The task is to identify, among 14 gallium-doped crystals, one with a substitution energy of 1.51 eV within 0.07 eV. Calculations with r2SCAN in the unnamed code are carried out for one candidate at a time.

The candidates and their changes in volume per atom, as known from earlier calculations, are summarised below.

| candidate | crystal structure | defect | change in volume (%) |
|---|---|---|---|
| Mg2SnSe3 | Immm | Ga-doped, cell of 30 atoms | -2.12 |
| Nb5Si3 | P6_3/mcm | Ga-doped, cell of 32 atoms | 0.49 |
| Ti10Si3Ge3 | P-62m | Ga-doped, cell of 32 atoms | 0.54 |
| ZnCu2SiSe4 | I-4 | Ga-doped, cell of 32 atoms | 1.42 |
| Si7Sn | R3 | Ga-doped, cell of 32 atoms | -1.64 |
| YScIn2N4 | R-3m | Ga-doped, cell of 32 atoms | -0.73 |
| MnAl | P4/mmm | Ga-doped, cell of 32 atoms | 0.07 |
| FeSi | CsCl type | Ga-doped, cell of 32 atoms | 0.55 |
| InPt7 | Fm-3m | Ga-doped, cell of 64 atoms | -0.46 |
| InPd3 | I4/mmm | Ga-doped, cell of 32 atoms | -0.99 |
| MgGeP2 | Pna2_1 | Ga-doped, cell of 32 atoms | 0.08 |
| Zr2InC | P6_3/mmc | Ga-doped, cell of 32 atoms | -0.87 |
| Ge11Sn5 | Pmm2 | Ga-doped, cell of 32 atoms | -1.61 |
| CdHg2Te3 | C2 | Ga-doped, cell of 24 atoms | -1.52 |

The choice among the candidates draws on earlier results for gallium-doped crystals, in which those with a larger change in volume per atom mostly also have a higher substitution energy. The search started from Ga-doped InPt7, for which the calculated substitution energy is -0.11 eV. Because the result is too low, a candidate with a larger change in volume per atom followed, namely Ga-doped Ti10Si3Ge3 with 0.54 %. The calculated value is 0.75 eV. From a linear estimate through the last two points, a change in volume per atom of about 1.42 % is expected to meet the target. Ga-doped ZnCu2SiSe4, with 1.42 %, lies closest, and it gave 1.56 eV. This crystal is therefore the one sought, and the search is concluded after three runs.